## Tuning the band gap of PbTiO3 (I4/m) by biaxial strain in the (110) plane

Sought: the biaxial strain in the (110) plane that gives PbTiO3 (I4/m) a band gap of 2.19 eV ± 0.01 eV. Method: PBEsol. Program: GPAW. Calculations are available only at -1, 0, +1 and +2 %.

Run 1: 0 %, result 2.17 eV.

Below target, direction unknown. A second run at +1 % gives 2.13 eV.

The last step moved the value away from the target. The next run is therefore on the other side, at -1 %, and gives 2.20 eV.

This meets the target within the tolerance. No further runs were made.